Which pressure gives AlGa (P4/mmm) a lattice parameter a of 2.874 Å, within 0.004 Å? We address this with MACE-MPA-0 calculations in MACE. Calculations are available only at 0, 2, 4, 6 and 8 GPa.

We begin with 2 GPa, which gives 2.910 Å. The result to date is too high. The next step follows from the fact that pressure usually shortens the lattice parameters. Setting 6 GPa gives 2.873 Å. This is within the tolerance, so no further run is needed. Interpolating the runs, we estimate that 5.89 GPa would give exactly 2.874 Å.